This section determines the pressure at which the minimum optical phonon frequency of YHF (half-Heusler) equals 353.1 cm⁻¹ to within 3.0 cm⁻¹, using PBE calculations in VASP 6.6.1. Only the settings 0, 4, 8 and 12 GPa are accessible to the calculations.

Starting at 0 GPa, the calculation returns 284.4 cm⁻¹. The search began at an extreme of the available settings. The value obtained there was too low, which leaves only settings on one side. Of these, 4 GPa is taken next and gives 310.7 cm⁻¹. A straight line through the last two runs reaches the target at about 10.4 GPa. The nearest available setting, 12 GPa, gives 353.9 cm⁻¹. With this result inside the tolerance, the search ends.